Among 12 crystals that contain oxygen, one is sought whose effective electron mass lies within 0.05 mₑ of 0.67 mₑ. Candidates are calculated one after the other, using AM05 in SIESTA. Before these calculations, each structure had been relaxed with r2SCAN.

Earlier calculations give the band gap of each candidate. They are listed below.

\begin{tabular}{lrr}
\hline
candidate & structure & band gap (eV) \\
\hline
LaTiAlPbO6 & P4/nmm & 1.564 \\
La2ScAlO6 & P-6m2 & 3.213 \\
TiSiGeO6 & P2 & 4.173 \\
Ba2HfTiO6 & Pmm2 & 2.309 \\
Ba2ZrTiO6 & Pmm2 & 2.287 \\
Mg2GeSnO6 & Cc & 2.105 \\
In2Sn3O6 & I4/mmm & 0.309 \\
ZrGeO4 & Pmn2\_1 & 1.791 \\
Sc3ZnGaCdO8 & R3m & 2.717 \\
NbAlSn2O6 & Amm2 & 1.439 \\
LaLuMgO4 & Aem2 & 3.926 \\
TaSbO5 & I4mm & 1.807 \\
\hline
\end{tabular}

For crystals that contain oxygen, the band gap and the effective electron mass mostly rise together. Earlier results show this. The choice of the next candidate follows it. The search starts with ZrGeO4. The result is 0.38 mₑ. The result is below the target. The next candidate should have a larger band gap. Ba2ZrTiO6, at 2.287 eV, gives 0.69 mₑ. This crystal is the one sought. The search ends.